Choice of biaxial strain in the (001) plane for a set maximum zone-centre phonon frequency without LO shift of AlCo (CsCl type)

This entry seeks the biaxial strain in the (001) plane at which AlCo (CsCl type) has a maximum zone-centre phonon frequency without LO shift of 324.07 cm⁻¹. A deviation of 0.70 cm⁻¹ is accepted. The runs use PBE in Quantum ESPRESSO. Runs are available only at the following settings: -1, -0.5, 0, +0.5 and +1 %.

Run one is at −0.5 %. It gives 331.18 cm⁻¹. The result is too high. A second point is needed to find the direction. At 0 % the value is 327.62 cm⁻¹.

A linear estimate from the last two runs puts the target near +0.50 %. The run is made at +0.5 %, the closest setting. The result is 324.51 cm⁻¹. The result at +0.5 % is 324.51 cm⁻¹. This satisfies the target of 324.07 cm⁻¹. The search took three runs.